Runs with PBE+D3(BJ) in VASP determine at which biaxial strain in the (010) plane the band gap of WMo3S8 (Pmm2) equals 0.768 eV, within 0.005 eV. For this question, the workflow performs runs at -1, 0, +1 and +2 % and at no intermediate setting.

The first run, at 0 %, gives 0.777 eV.

This is too high, and one run does not show which way to move, so the second run goes to +1 %. It gives 0.754 eV. Between 0 % and +1 % there is no further setting, and the target of 0.768 eV sits between their results. Neither is within the tolerance. The search reports 0 % as the closest, at 0.777 eV, and estimates by a straight line that the target lies near +0.4 %.